Searching films that contain selenium for a wanted electron affinity

The question is which of 14 films that contain selenium has an electron affinity of 5.0 eV, within 0.1 eV. The electron affinity is calculated with PBEsol in VASP, one candidate at a time. Previous calculations provide the band gap for all candidates, as follows:

```
candidate	crystal structure	film	band gap (eV)
HgCdSe2(11-20)	P3m1	4.3 Å	1.75
Zn3TeSeS(100)	Imm2	8.1 Å	1.54
LiBiTeSe(100)	Pmn2_1	6.7 Å	0.63
Sc2SeSO(11-20)	P6_3mc	5.3 Å	1.51
Cd5Te4Se(11-20)	R3m	4.5 Å	1.95
TlCuSe2(110)	I-42d	8.3 Å	0.19
PbSe(001)	rock salt	15.3 Å	0.58
ZrSe2(100)	Pca2_1	6.7 Å	0.75
Zn5TeSe2S2(010)	Imm2	8.0 Å	1.53
MgZn3SeS3(010)	Cm	7.8 Å	2.63
La2SeO2(11-20)	P-3m1	4.0 Å	2.50
GeSn4Te4Se(11-20)	R3m	4.3 Å	0.65
MgZn3Se2S2(11-20)	P3m1	5.9 Å	2.54
TeSe5(100)	C2	21.0 Å	0.45
```

Earlier results for films that contain selenium show that those with a larger band gap mostly have a smaller electron affinity. I used this to choose the candidates.

Zn5TeSe2S2(010) comes first. The calculation gives 3.7 eV. That is too low, so the next candidate has a smaller band gap: TeSe5(100), at 0.45 eV. It gives 5.0 eV. This is the crystal in question. The search is finished after two runs.